# Target volume per atom of Sc4InN5 (C2/m): determination of the biaxial strain in the (001) plane

At which biaxial strain in the (001) plane does the volume per atom of Sc4InN5 (C2/m) reach 11.410 Å³, within 0.030 Å³? Calculations with PET-MAD-S 1.6 in UPET answer this. Runs can be performed at -1.6, -0.8, 0, +0.8 and +1.6 % and at no other setting.

Starting at 0 % gives 11.562 Å³. The value so far is too high. Since stretching a crystal usually gives it more volume, the next setting is -0.8 %, which gives 11.428 Å³. This meets the target within the tolerance, and no further runs are needed.